This search goes through 9 films that contain tellurium looking for an electron affinity of 3.77 eV, within 0.03 eV. We run revPBE in GPAW 26.7.0 on one candidate at a time. The crystal structures were relaxed beforehand with PBEsol.

Here is the band gap of every candidate, as found in earlier calculations.

```
candidate           crystal structure                    film  band gap (eV)
ZnCdTeSe(11-20)                  P3m1                   8.5 Å          1.746
SnTe(001)                   rock salt                   6.3 Å          0.622
ZnSnTeC(11-20)                    R3m                   3.8 Å          1.351
MgZnCdTe3(10-10)               P6_3mc                   3.9 Å          2.285
Ge3Sn3Te3SeS2(010)                 Cm                  18.6 Å          0.570
WSnTe2S2(110)                    Imm2                   5.4 Å          0.543
Mg2Zn2TeSe3(11-20)                  –  8 Å, Te at the surface          2.508
Zn2TeS(11-20)                     R3m                   8.1 Å          2.002
Zn2TeSe(110)                        –  8 Å, Te at the surface          1.807
```

For films that contain tellurium, past results suggest that a smaller electron affinity usually comes with a larger band gap. We pick candidates with that in mind.

First up is MgZnCdTe3(10-10), with an electron affinity of 2.94 eV.

That is too low, so we moved to a crystal with a smaller band gap: SnTe(001), at 0.622 eV. It gives 3.10 eV.

To bring the value up to the target, we chose a crystal with a smaller band gap, namely WSnTe2S2(110) at 0.543 eV. The result is 4.46 eV.

The result is above the target, so the next pick has a larger band gap. That is Ge3Sn3Te3SeS2(010), with 0.570 eV, and it gives 3.76 eV.

So this is the crystal we were looking for, and the search ends after four runs.